In this example, runs with PBEsol in VASP 6.6.1 are made at different settings of pressure until the band gap of ZrHfO4 (P-4m2) lies within 0.004 eV of 4.162 eV. For this question, the available settings are 0, 3, 6, 9 and 12 GPa only.

A first calculation at 0 GPa gives 4.224 eV. An extreme setting was used first, and the value it produced is above the target. Because no setting lies further out, the search proceeds inward to 3 GPa, which gives 4.205 eV. The last two results, joined by a straight line, meet the target at about 9.8 GPa. At 9 GPa, the available setting closest to this, the result is 4.163 eV. Since this value is within the tolerance, no further run is needed. In total, the search took three runs.